Target minimum direct gap for SiGeSnS6 (Cc) through adjustment of the biaxial strain in the (001) plane

Using HSE06@PBE in GPAW, we look for the biaxial strain in the (001) plane at which the minimum direct gap of SiGeSnS6 (Cc) equals 2.86 eV to within 0.01 eV. The crystal structures had been relaxed with r2SCAN before these calculations. Only the settings -3, -2, -1 and 0 % can be computed, and the search is restricted to these values.

The first run, at 0 %, gives 2.96 eV. Because the first run already sat at the end of the range and came out too high, every remaining setting lies on one side of it. We therefore continued with −2 % and obtained 2.89 eV. The last two points, joined by a straight line, suggest about −2.9 %. We take the nearest available setting, −3 %, which gives 2.86 eV. Since this is within the tolerance, we stop here.